The task is to identify, from 11 crystals of four elements, a crystal whose estimated Vickers hardness equals 9 GPa within 1 GPa. I proceed candidate by candidate, calculating the estimated Vickers hardness with PET-OMat-S in UPET 0.3.1.

For each candidate I already have the bulk modulus from previous calculations, which the following table lists.

| candidate | structure | bulk modulus (GPa) |
|---|---|---|
| AlGaInAs3 | Cc | 57.8 |
| InBAsP | Pmm2 | 81.0 |
| B4Sb2AsP | Pm | 116.4 |
| Al2Ga2SbAs3 | Cmm2 | 57.4 |
| AlGa2In2P5 | R3m | 68.4 |
| AlGaB2N4 | Pm | 233.9 |
| Si3Ge2SnC2 | P3m1 | 93.2 |
| In3SbAsP | Imm2 | 46.2 |
| Al2In3SbAs4 | Cm | 51.6 |
| GaB2PN2 | I-4m2 | 192.1 |
| AlGaInAs3 | Pmm2 | 56.9 |

In earlier results for crystals of four elements, the bulk modulus and the estimated Vickers hardness have mostly risen together, a higher bulk modulus going with a higher estimated Vickers hardness. I follow this trend in picking the next candidate.

The search starts with B4Sb2AsP. Its estimated Vickers hardness is 15 GPa. This is too high, so I turned to a crystal with a lower bulk modulus: AlGaInAs3 (Cc), whose bulk modulus is 57.8 GPa. It gives 5 GPa. The straight line through the previous two points meets the target at a bulk modulus near 81.2 GPa. I chose InBAsP, at 81.0 GPa, as the nearest remaining candidate and found 4 GPa. Against the tendency I had assumed, InBAsP moves the value away from the target. This shows that the bulk modulus does not determine everything. The search continues. Since the value falls short of the target, the next candidate should have a higher bulk modulus. I chose Si3Ge2SnC2 (93.2 GPa) and obtained 9 GPa. With this, I have found the crystal sought. The search took four runs.